## Searching crystals that contain cadmium for a wanted density

This entry records a search among 17 crystals that contain cadmium for a density of 6.8 g/cm³, within 0.2 g/cm³. I run PET-MAD-S 1.6 in UPET 0.3.1 for one candidate at a time. Each candidate is listed with its mean atomic mass, known beforehand.

| candidate | mean atomic mass (u) |
|---|---|
| CdCu2GeS4 (I-4) | 55 |
| Rb2CdCl4 (I4/mmm) | 61 |
| Cd2Hg3Te4Se (Imm2) | 142 |
| CdCu2 (I4/mmm) | 80 |
| Mg2Cd4Te5S (Cm) | 97 |
| Sc4ZnCdSe8 (C2) | 71 |
| ZnGa4CdSe8 (C2) | 78 |
| KCdF3 (cubic perovskite) | 42 |
| Cd4Te3Se (P-43m) | 114 |
| CdPt3 (Cu3Au type) | 174 |
| CdZnS2 (R3m) | 60 |
| Cd5Te4S (Imm2) | 110 |
| YCdSn2 (Amm2) | 110 |
| Cd2SiGeO6 (R3) | 42 |
| Cd4HgS5 (P3m1) | 81 |
| Cd4Hg2Te3Se3 (P3m1) | 123 |
| GaCdSbTe (R3m) | 108 |

In earlier results for crystals that contain cadmium, the mean atomic mass and the density mostly rise together, with a higher mean atomic mass usually meaning a higher density. This guides my choice. The first run, on Mg2Cd4Te5S, gives 5.0 g/cm³. To bring the value up I go to a higher mean atomic mass: Cd4Te3Se at 114 u gives 5.6 g/cm³. Going by a straight line through the last two results, the target lies near a mean atomic mass of 148 u. The closest remaining candidate is Cd2Hg3Te4Se, at 142 u, which gives 6.9 g/cm³. So this is the one, found after three runs.